We searched 12 crystals of space group Cm for one with a minimum direct gap of 0.448 eV, within 0.100 eV. Each candidate was calculated in turn with PBE in VASP. We list below the volume per atom of each candidate. The values come from earlier calculations.

| candidate | volume per atom (Å³) |
|---|---|
| Al3SbAs2 | 25.7 |
| Ge3Sn2Te5 | 30.3 |
| In4Te2SeS | 31.1 |
| Mg3Cd5Te8 | 35.6 |
| CsKH4SO5 | 16.0 |
| NaLi3Ta2Nb2O12 | 15.1 |
| Ti3N2O3 | 11.6 |
| Tl6SbPO6 | 25.0 |
| TaNbN2 | 10.8 |
| Ge2Sn2Te3S | 28.8 |
| GaAl3N4 | 10.9 |
| Hf2Pt2SeS7 | 21.8 |

Among crystals of space group Cm, a larger volume per atom mostly goes with a smaller minimum direct gap, according to earlier results. This trend guided the search.

1. The first calculation, for Ti3N2O3, gives 1.718 eV.
2. The result exceeds the target. Hf2Pt2SeS7, with its larger volume per atom of 21.8 Å³, gives 0.832 eV.
3. A straight line through the last two results points to a volume per atom near 26.2 Å³. The nearest candidate left is Al3SbAs2 (25.7 Å³), and it gives 0.630 eV.
4. A linear estimate places the target near a volume per atom of 29.2 Å³. The closest remaining candidate is Ge2Sn2Te3S, with 28.8 Å³, which gives 0.496 eV.

The result is within the tolerance, so the search ends with this crystal after four runs.